We seek the biaxial strain in the (0001) plane at which Na2PdC2 (P-3m1) has a mean nearest-neighbour distance of 1.9402 Å, to within 0.0020 Å. The mean nearest-neighbour distance is calculated with PBEsol using VASP. Consider only -1.2, 0, +1.2 and +2.4 %, since runs at any other setting are not possible here.

At +2.4 %, the calculation yields 1.9762 Å. The current result is too high. It is known that stretching a crystal usually moves its atoms apart. The search therefore moves to +1.2 %, which gives 1.9640 Å. A linear estimate based on the last two runs gives about -1.1 %. At -1.2 %, the nearest available setting, the result is 1.9398 Å. This meets the target of 1.9402 Å within the tolerance. The search ends after three runs.